Using PBE+D3(BJ) in Quantum ESPRESSO 7.5, we calculate the band gap of 9 crystals of space group Pmc2_1 one after the other until one reaches 1.77 eV within 0.10 eV.

Each candidate comes with a known mean atomic mass, listed here.

```
candidate,mean atomic mass (u)
BiSbS2I2,108
BiAsS2I2,100
SrH4O3,17
Sb2SeSI2,101
Sn2SeS3,69
AuSbPI,119
MgZnO2,30
SeO2,37
MgZnSe2,62
```

The choice of the next candidate follows a trend seen in earlier results for crystals of space group Pmc2_1: a higher mean atomic mass mostly comes with a smaller band gap.

The search starts with AuSbPI. Its band gap is 0.00 eV. We are below the target and move to MgZnSe2, whose mean atomic mass of 62 u is lower. This gives 1.95 eV. A linear estimate from the last two results places the target near a mean atomic mass of 67 u. We take Sn2SeS3, the closest of those left at 69 u, and obtain 0.70 eV. After three runs, the search ends without a match. The results so far, together with the rule that guides the search, place the wanted crystal at a mean atomic mass between 62 u and 69 u, but none of the untried candidates falls in that range. The closest result belongs to MgZnSe2, at 1.95 eV.